# On the share of Si replaced by Ge required for a target lattice parameter a in ZrHfCo4Si4 (Cmmm)

The question addressed here is at which share of Si replaced by Ge the lattice parameter a of ZrHfCo4Si4 (Cmmm) equals 5.316 Å to within 0.005 Å. Calculations with MACE-MPA-0 in MACE are used to answer it. The available runs are restricted to the settings 0, 25, 50, 75 and 100 %.

A first calculation at 100 % gives 5.427 Å. Because the initial run was made at the extreme setting and its value was too high, the search could continue in one direction only. At 50 % the value is 5.369 Å. From the last two runs, a linear estimate puts the target at approximately 4 %. The next run is therefore at 0 %, the nearest setting available, and gives 5.318 Å. This lies within the tolerance, and the search is complete after three runs.